**Finding a crystal with a set volume per atom among crystals of space group Pm-3m**

We search 10 crystals of space group Pm-3m for a volume per atom of 28.6 Å³ within 0.9 Å³, calculating each candidate separately with PBEsol in VASP. Below, we list the mean atomic mass that is already known for each candidate.

| candidate | mean atomic mass (u) |
|---|---|
| Sc | 45.0 |
| Mg3PN | 23.6 |
| Yb | 173.1 |
| Li3BrO | 23.3 |
| Li3ClO | 14.5 |
| Br | 79.9 |
| Ba | 137.3 |
| KSi6 | 29.7 |
| NbRu3C | 81.6 |
| Rh | 102.9 |

The search draws on a trend from earlier results: crystals of space group Pm-3m with a higher mean atomic mass mostly have a larger volume per atom.

We start with Li3ClO, whose volume per atom comes out as 11.3 Å³. That is too low, so the next candidate has a higher mean atomic mass: Br, at 79.9 u. It gives 28.9 Å³. That matches the target of 28.6 Å³ within the tolerance, and the search ends after two runs.